### Pressure as a control parameter for the band gap of MgTe (wurtzite)

This section determines which pressure brings the band gap of MgTe (wurtzite) to 3.295 eV within 0.020 eV, using HSE06@PBE in GPAW. Before these calculations, all structures were relaxed with PBEsol. Calculations are available only at 0, 1, 2, 3 and 4 GPa.

The search starts at 4 GPa, where the result is 3.752 eV. A value that is too high at the extreme setting of the range leaves only one direction open. The search continued with 2 GPa and obtained 3.539 eV. A straight line through the previous two results crosses the target at about -0.3 GPa. Taking the nearest available setting, 0 GPa, yields 3.292 eV. With this result inside the tolerance, the search is complete.